## Target median optical transition energy: candidates from crystals of three elements

The question is which of 11 crystals of three elements has a median optical transition energy of 10.492 eV, to within 0.300 eV. The median optical transition energy is calculated for one candidate at a time with TASK in VASP 6.6.1. The geometries used here come from an earlier relaxation with HSE06. Earlier calculations give the following values of band gap for the candidates.

| candidate | structure | band gap (eV) |
|---|---|---|
| MgSiAs2 | I-42d | 2.130 |
| Mg5ZnO6 | P-6m2 | 4.454 |
| Al2TeS2 | I4_1md | 3.816 |
| Mg5CdO6 | P-6m2 | 3.248 |
| CaAg2S2 | P-3m1 | 1.978 |
| BeGeP2 | I-42d | 1.355 |
| MgSiO3 | Cmcm | 7.605 |
| YAlO3 | cubic perovskite | 4.226 |
| LaAlO3 | cubic perovskite | 4.855 |
| MgGeP2 | I-42d | 2.209 |
| Mg5HgO6 | P-6m2 | 0.694 |

Previous results suggest that, for crystals of three elements, the median optical transition energy is mostly higher where the band gap is larger. Candidates are picked with this in mind.

First up is MgSiAs2, which gives 5.468 eV. As the result is below the target, the next candidate should have a larger band gap. LaAlO3, at 4.855 eV, comes out at 10.767 eV. With 10.767 eV for LaAlO3, the target of 10.492 eV is met, and the search ends after two runs.